We have 11 films with (10-10) faces and want one with an ionisation energy of 5.22 eV, allowing 0.10 eV. Calculations with HSE06@PBE in GPAW 26.7.0 are made for one candidate at a time. We did not relax the structures with the same method: that step had already been done with PBEsol. Earlier calculations have already provided the band gap for all candidates. They are collected in the following table.

```
candidate,crystal structure,film,band gap (eV)
Ga3As2P(10-10),P6_3mc,10.2 Å,1.70
SrCa2F6(10-10),P-3m1,13.6 Å,7.71
HgTe(10-10),P3_121,10.4 Å,0.93
AlGa4N5(10-10),–,"14 Å, Al at the surface",3.02
InP(10-10),wurtzite,14.4 Å,1.60
GaF3(10-10),R-3c,7.2 Å,5.91
SiGe(10-10),wurtzite,"13.5 Å, H-capped",1.33
Zn2CdSe3(10-10),P6_3mc,10.6 Å,2.25
Si5Se2O8(10-10),–,"7 Å, Se at the surface",2.56
AgCl(10-10),wurtzite,14.6 Å,2.77
BaCl2(10-10),P-62m,6.9 Å,6.67
```

For films with (10-10) faces, earlier results suggest that band gap and ionisation energy mostly rise together. A candidate with a larger band gap is therefore likely to have a higher ionisation energy, and we choose accordingly.

Starting with AgCl(10-10), we obtain 7.48 eV. The value lies above the target. Moving to a smaller band gap, we calculate HgTe(10-10), whose band gap is 0.93 eV, and get 5.14 eV. This is the crystal we were looking for, and the search ends here after two runs.